The task is to determine the strain along [001] under uniaxial stress that brings the minimum direct gap of BaO2 (I4/mmm) to 2.04 eV ± 0.01 eV, by calculations with PBEsol in the unnamed plane-wave code. Calculations are available only at -0.75, 0, +0.75 and +1.5 %.

The first run, at 0 %, gives 2.06 eV. The value is above the target, but the direction of change is not yet known. At -0.75 %, a second run gives 2.04 eV. The target was 2.04 eV. This result is within the tolerance, so no further run is needed.